### Which share of In replaced by Al gives GaIn5Te3Se3 (single layer) the lattice parameter a we want?

I want the lattice parameter a of GaIn5Te3Se3 (single layer) to come to 6.7186 Å, within 0.0200 Å, and I search for the share of In replaced by Al that achieves this with PBEsol calculations in GPAW 26.7.0. You can choose among 0, 20, 60, 80 and 100 %, since these are the settings at which runs can be done.

At 0 %, the first result is 7.0839 Å. My first run already used a setting at one end of the range, and its value came out too high. That leaves only settings on one side, so I try 20 % next. It gives 7.0161 Å.

Still not far enough, although the direction is right. The run at 60 % gives 6.8596 Å. I fit a straight line to the last two runs and read off about 96 %. The run at 100 %, the nearest available setting, gives 6.7306 Å. That is close enough to 6.7186 Å, and the search ends.